## A target transverse speed of sound among crystals that contain iron

A transverse speed of sound of 2.4 km/s, within 0.1 km/s, is wanted from one of 10 crystals that contain iron. Calculations with PET-OMat-S in UPET test the candidates one after another. The table below shows the mean nearest-neighbour distance of each candidate, as found in earlier calculations.

<table>
<tr><th>candidate</th><th>structure</th><th>mean nearest-neighbour distance (Å)</th></tr>
<tr><td>MnFe4Ni8PdPt2</td><td>Fmm2</td><td>2.5151</td></tr>
<tr><td>FeSe</td><td>NiAs type</td><td>2.5635</td></tr>
<tr><td>MnFe2Ni2Pd3</td><td>Amm2</td><td>2.5703</td></tr>
<tr><td>FeCo3Si3Ge</td><td>R3</td><td>2.3155</td></tr>
<tr><td>MnFe2Ni3</td><td>P2/m</td><td>2.4954</td></tr>
<tr><td>Ga4FeIr3</td><td>Im-3m</td><td>2.6151</td></tr>
<tr><td>FeNiIr2</td><td>P4/mmm</td><td>2.6121</td></tr>
<tr><td>YHfFe4</td><td>F-43m</td><td>2.6433</td></tr>
<tr><td>FeCoNi9Pt</td><td>P3m1</td><td>2.4816</td></tr>
<tr><td>Fe2Te3</td><td>P-31c</td><td>2.5493</td></tr>
</table>

Earlier results on crystals that contain iron show mean nearest-neighbour distance and transverse speed of sound moving in opposite directions in most cases. So a larger mean nearest-neighbour distance points to a lower transverse speed of sound. Starting with FeNiIr2, we obtain 2.8 km/s. Since the value is too high, the next candidate has a larger mean nearest-neighbour distance. That is YHfFe4, with 2.6433 Å. Its result is 2.4 km/s. The target was 2.4 km/s, and this crystal meets it. We stop after two runs.